# Search among crystals that contain oxygen for a target mean nearest-neighbour distance

This section records a search among 11 crystals that contain oxygen for one with a mean nearest-neighbour distance of 2.368 Å, within 0.020 Å. Each candidate was calculated in turn with r2SCAN in VASP. The table below gives the known mean atomic mass of every candidate.

```json
[
  {"candidate": "GaPO4 (P3_121)", "mean atomic mass (u)": 27},
  {"candidate": "GeO2 (I-42d)", "mean atomic mass (u)": 35},
  {"candidate": "LuYGe2O7 (C2)", "mean atomic mass (u)": 47},
  {"candidate": "TiTa2NbO8 (Immm)", "mean atomic mass (u)": 53},
  {"candidate": "HfWO4 (Pc)", "mean atomic mass (u)": 71},
  {"candidate": "SiP2O7 (P6_3/m)", "mean atomic mass (u)": 20},
  {"candidate": "In6O (R-3m)", "mean atomic mass (u)": 101},
  {"candidate": "Sr2HfPbO6 (Amm2)", "mean atomic mass (u)": 66},
  {"candidate": "SnSiO4 (P-3m1)", "mean atomic mass (u)": 35},
  {"candidate": "LaNbSiGeO8 (I-4m2)", "mean atomic mass (u)": 38},
  {"candidate": "Na4WMoO8 (F-43m)", "mean atomic mass (u)": 36}
]
```

For crystals that contain oxygen, earlier results indicate that a higher mean atomic mass mostly goes with a larger mean nearest-neighbour distance, and I chose the candidates with this in mind. For the first candidate, SiP2O7, the mean nearest-neighbour distance is 1.540 Å. The result lies below the target, so the next candidate was In6O, with a higher mean atomic mass of 101 u. Its result is 2.377 Å. So this is the crystal that the search was meant to find, reached after two runs.